The task is to find, among 9 crystals that contain nitrogen, one with an effective hole mass of 0.300 mₑ to within 0.030 mₑ. I run mTASK in VASP for one candidate after another. The geometries come from a prior relaxation carried out with r2SCAN.

I list below the known minimum direct gap of the candidates, as obtained in earlier calculations.

<table>
<tr><th>candidate</th><th>structure</th><th>minimum direct gap (eV)</th></tr>
<tr><td>CaMg2AsN</td><td>P4/mmm</td><td>1.44</td></tr>
<tr><td>CaMg2SbN</td><td>P4/mmm</td><td>1.25</td></tr>
<tr><td>Sc2AlIn2N5</td><td>R3m</td><td>3.32</td></tr>
<tr><td>YScIn2N4</td><td>Cm</td><td>2.20</td></tr>
<tr><td>Ca2HgC3N6</td><td>C2/m</td><td>2.43</td></tr>
<tr><td>CaMg2PN</td><td>P4/mmm</td><td>1.72</td></tr>
<tr><td>Mg2HgC3N6</td><td>C2/m</td><td>2.46</td></tr>
<tr><td>ZnMoN2</td><td>P6_3/mmc</td><td>1.94</td></tr>
<tr><td>CaMg2BiN</td><td>P4/mmm</td><td>0.87</td></tr>
</table>

The choice follows what earlier results show for crystals that contain nitrogen, namely that the effective hole mass tends to rise with the minimum direct gap. The search begins with Sc2AlIn2N5. Its effective hole mass is 0.538 mₑ. That is too high, so I take a crystal with a smaller minimum direct gap next: Ca2HgC3N6, whose minimum direct gap is 2.43 eV. It gives 0.912 mₑ. The rule of thumb fails for Ca2HgC3N6: its result is further from the target. So the minimum direct gap does not settle it, and I keep searching. Since the value is too high, CaMg2SbN is chosen next for its smaller minimum direct gap of 1.25 eV. It yields 0.215 mₑ. The straight line through the last two results crosses the target at a minimum direct gap near 1.39 eV. The nearest candidate still open is CaMg2AsN, with 1.44 eV, and its result is 0.282 mₑ. The result lies within the tolerance, so this crystal is the one sought.